Searching crystals of space group P3m1 for a target minimum optical phonon frequency

One at a time, 12 crystals of space group P3m1 are calculated with LDA in SIESTA until one shows a minimum optical phonon frequency of 21 cm⁻¹, within 3 cm⁻¹. Each candidate's mean atomic mass is known beforehand and appears in the table below.

| candidate | mean atomic mass (u) |
|---|---|
| Mg2Cd2TeSe3 | 80 |
| GaInP2 | 62 |
| Mg2HgAsP | 71 |
| ZnPbS2 | 84 |
| Be2PI | 44 |
| In2SeS | 85 |
| GaInSbAs | 95 |
| Mg2PI | 52 |
| MgCdHgTe3 | 120 |
| Ca2PI | 60 |
| B2PN | 17 |
| Ca2SbI | 82 |

Among crystals of space group P3m1, a higher mean atomic mass has mostly gone with a lower minimum optical phonon frequency in earlier results, and this guides the search.

For Mg2Cd2TeSe3, the first candidate, the result is 28 cm⁻¹. Since the result is too high, the next candidate has a higher mean atomic mass. This is Ca2SbI, at 82 u, and it gives 55 cm⁻¹. The result for Ca2SbI went the wrong way, which shows that the mean atomic mass is not the only thing that counts. The search continues from here. With the result above the target, In2SeS is chosen for its higher mean atomic mass of 85 u. It gives 25 cm⁻¹. Too high a result calls for a higher mean atomic mass, and GaInSbAs, with 95 u, gives 34 cm⁻¹. With GaInSbAs, the result moved further from the target, against the guide, so the mean atomic mass alone does not settle the matter. The search goes on. Next, because the value is too high, comes MgCdHgTe3, whose mean atomic mass of 120 u is higher. Its result is 19 cm⁻¹. Since this is within the tolerance of the target value, this crystal is the one that was looked for, found after five runs.